Here is how I searched 10 crystals of two elements for a density of states near the Fermi level of 0.368 states/eV per atom, within 0.050 states/eV per atom. The runs used AM05+SOC in VASP, one candidate at a time. Before these runs, the structures were relaxed with a different method, r2SCAN.

For guidance I used the mean atomic mass, which is known for all of them:

| candidate | structure | mean atomic mass (u) |
|---|---|---|
| Zr3Ga | Cu3Au type | 85.8 |
| FeNi3 | Cu3Au type | 58.0 |
| CoNi3 | Cu3Au type | 58.8 |
| GaFe3 | Cu3Au type | 59.3 |
| HfGe2 | Cmcm | 107.9 |
| Ni3Sn4 | C2/m | 93.0 |
| Mn3Ga | Cu3Au type | 58.6 |
| Ni3Pd | Cu3Au type | 70.6 |
| Cu2Pt | cubic Laves | 107.4 |
| GaRu3 | Cu3Au type | 93.2 |

Earlier results help here. For crystals of two elements, those with a higher mean atomic mass mostly show a lower density of states near the Fermi level. So the mean atomic mass guides the search.

1. Zr3Ga came first, with a result of 0.728 states/eV per atom.
2. Too high. Next was Ni3Sn4, with a higher mean atomic mass of 93.0 u. The result was 0.420 states/eV per atom.
3. Drawing a straight line through the last two points gives a mean atomic mass of roughly 94.2 u. GaRu3, at 93.2 u, is the nearest one left. It gave 1.500 states/eV per atom.
4. That didn't follow the rule. The result for GaRu3 moved away from the target, so more than mean atomic mass matters here. I kept going. Since the value is too high, the search moves to a higher mean atomic mass. HfGe2, with 107.9 u, gives 0.278 states/eV per atom.
5. From the last two results, a linear estimate suggests a mean atomic mass of about 106.8 u. So I ran Cu2Pt, whose mean atomic mass of 107.4 u is closest. That gave 0.363 states/eV per atom.

That matches 0.368 states/eV per atom within the tolerance. This is the one. It took five runs.